Which of 14 crystals that contain lanthanum has a volume per atom of 20.7 Å³, within 1.0 Å³? To find out, we run PET-MAD-S 1.6 calculations in UPET, one candidate per run. The table gives the mean atomic mass for all the candidates, known beforehand.

```
candidate      structure  mean atomic mass (u)
NaLaSe2             R-3m                    80
LaYSi             I4/mmm                    85
LiLaW2Se8            I-4                    95
Li4La4Si5Ge           Cm                    57
NaLaW2O8             I-4                    55
LaBi3         Cu3Au type                   191
CaLa              P4/mmm                    89
KLaTi2O6            Amm2                    37
LaAl3Ag             I4mm                    66
NaCaLaI6            P312                   107
LaRh2        cubic Laves                   115
La5In3          P6_3/mcm                   130
LaSe           rock salt                   109
LaScSi2O7             C2                    32
```

Going by earlier results for crystals that contain lanthanum, those whose mean atomic mass is higher mostly have a volume per atom that is larger. That steers the next pick. Our first calculation is for NaLaSe2, which comes to 28.2 Å³. The value is too high. A crystal with a lower mean atomic mass is taken next, NaLaW2O8 (55 u), and gives 13.8 Å³. A linear estimate from the last two results suggests a mean atomic mass of roughly 67 u. The nearest remaining candidate is LaAl3Ag, with 66 u, and it gives 20.9 Å³. Here we have it: this crystal is the one we wanted.